Search for a target shear modulus in a set of crystals that contain scandium

This brief records a search among 15 crystals that contain scandium for a shear modulus of 156.8 GPa (tolerance 6.0 GPa). Each candidate is calculated in turn with UPET at the PET-MAD-S 1.6 level. The table below lists the mean nearest-neighbour distance of each candidate, taken from previous calculations.

```
candidate     structure  mean nearest-neighbour distance (Å)
ScAl2InN4           R3m                                 2.13
Sc3HfN4           Pm-3m                                 2.25
ScIn3N4           Pm-3m                                 2.31
YSc5N6             C2/m                                 2.21
Y3Sc3AlN7            Cm                                 2.20
Sc3AlN4           Pm-3m                                 2.20
NaSc2AgTeSe3       Pmmm                                 2.82
ScInN2             P2/m                                 2.26
Sc2Nb2Al3        P6/mmm                                 2.73
Mg3ScAg4          Im-3m                                 2.89
ScBP2              C2/m                                 2.08
CsRbNaScF6       P4/nmm                                 2.25
ScTiIr4           F-43m                                 2.73
ScAl2GaN4          R-3m                                 2.08
Sc4Cu4Se7S         Imm2                                 2.43
```

Earlier results for crystals that contain scandium show that those with a larger mean nearest-neighbour distance mostly have a lower shear modulus. This relation guides the choice of the next candidate. The search starts with Sc3AlN4, and the result is 172.9 GPa. Since the value exceeds the target, the next candidate has a larger mean nearest-neighbour distance. This is ScInN2 (2.26 Å), which yields 117.2 GPa. From the last two results, a straight line indicates a mean nearest-neighbour distance of roughly 2.22 Å. YSc5N6, whose mean nearest-neighbour distance of 2.21 Å is nearest among those left, gives 154.8 GPa. This is the crystal that was sought, and the search ends here.